**A set density sought among crystals that contain silicon**

Aim of this series: pick out, from 15 crystals that contain silicon, a crystal with a density of 1.8 g/cm³ within 0.2 g/cm³, calculating one candidate at a time with PET-OMAD-S+D3(BJ) in UPET 0.3.1.

Listed below is the mean atomic mass of each candidate, known in advance.

| candidate | mean atomic mass (u) |
|---|---|
| SnSiO4 (I4_1/a) | 35.1 |
| ZnCu2SiSe4 (I-42m) | 67.1 |
| Co2SiGe (P2_1) | 54.6 |
| AlAgSi2N4 (I-4) | 30.9 |
| Zn2SiGeSb4 (I-4) | 89.8 |
| SiO2 (Ima2) | 20.0 |
| Si3Ge3SnC (Cm) | 54.1 |
| SiGe5N8 (Pm) | 35.9 |
| ZrSiC2 (R3m) | 35.8 |
| SiGe5N8 (R-3m) | 35.9 |
| Hf3Si3N8 (C2) | 52.3 |
| HfSi5N8 (Pm) | 30.8 |
| Si3GeO8 (Pmmm) | 23.7 |
| Si2GeN4 (Pm) | 26.4 |
| Ru2SiGe (P2_1) | 75.7 |

The next candidate was chosen using earlier results for crystals that contain silicon, in which a higher mean atomic mass mostly came with a higher density.

First candidate: Co2SiGe. Its density came out as 8.3 g/cm³.

The last result was above the target. Next was SiO2, chosen for its lower mean atomic mass of 20.0 u, and it gave 1.9 g/cm³.

The value fell within the tolerance, so the search ended with this crystal.